For TaNbW2Mo2 (Amm2), the density should reach 14.259 g/cm³, give or take 0.010 g/cm³. The setting varied is the strain along [010] under uniaxial stress, and each run uses PBEsol in VASP 6.6.1. Runs are available only at the following settings: -2, -1, 0, +1 and +2 %.

At 0 %, the starting point, the result is 14.318 g/cm³. So far the result is too high. It is known that stretching a crystal usually lowers its density, which points the search toward +2 %. That run gives 14.214 g/cm³. From a straight line through the two latest results, the target should be reached at roughly +1.1 %. At +1 %, the nearest setting available, the result is 14.265 g/cm³. This is close enough to 14.259 g/cm³, so no further runs are needed.